For SiSnTe (P4/nmm), the biaxial strain in the (001) plane is sought at which the mean nearest-neighbour distance equals 2.9889 Å, within 0.0030 Å. Calculations with rev-vdW-DF2, carried out in CP2K, provide the answer. It should be understood that results can be obtained solely at 0, +0.8, +1.6 and +2.4 %.

A first calculation at 0 % yields 2.9531 Å. At this stage the result is too low. It is known that stretching a crystal usually moves its atoms apart, and the search therefore moves to +1.6 %, where the value is 2.9802 Å.

A linear estimate from the last two results places the target near +2.11 %. The run is therefore made at +2.4 %, the closest setting available, and yields 2.9947 Å. The search ends without a setting that satisfies the tolerance. The closest result, 2.9947 Å, belongs to +2.4 %. The target of 2.9889 Å lies between the results for +1.6 % and +2.4 %, and a straight line between them meets it at about +2.08 %.